Which of these 14 crystals that contain gallium has a volume per atom of 24.34 Å³? We accept anything within 0.80 Å³ and check candidates one by one with PET-OMat-S calculations in UPET.

To guide the choice we have the mean atomic mass for all candidates, as listed here.

| candidate | structure | mean atomic mass (u) |
|---|---|---|
| Ga5InSb5As | Cm | 95.60 |
| Al3GaP4 | Amm2 | 34.32 |
| AlGa3P2N2 | P3m1 | 40.76 |
| Mn2GaFeC | P4/mmm | 49.49 |
| Al3GaNi4 | P4/mmm | 48.18 |
| GaB2N3 | Imm2 | 22.23 |
| Ga3As2P | I-4m2 | 65.00 |
| AlGaBi2 | P-4m2 | 128.67 |
| Al2GaP3 | Cmcm | 36.10 |
| Nb2GaAsS4 | P-3m1 | 57.34 |
| Ga4SbP3 | Cm | 61.70 |
| GaInBAs3 | Imm2 | 70.02 |
| MnGa2SiO6 | P-6m2 | 31.85 |
| Li2GaSb | Heusler | 51.34 |

Earlier results for crystals that contain gallium show that those with a higher mean atomic mass mostly have a larger volume per atom, and we use this to guide the choice. First up is Mn2GaFeC, with a volume per atom of 10.90 Å³. With the value below the target, Ga5InSb5As is tried next for its higher mean atomic mass of 95.60 u. The result is 29.94 Å³. A straight line through the last two results puts the target at a mean atomic mass of about 82.04 u. Of the crystals left, GaInBAs3 comes closest with 70.02 u, and it gives 21.88 Å³. Let's take stock after three runs. Going by the results so far and the rule we used to steer the search, the crystal we want should have a mean atomic mass between 70.02 u and 95.60 u. None of the candidates we haven't tried yet falls in that window, so the search ends here without a match. The closest we got was GaInBAs3, at 21.88 Å³.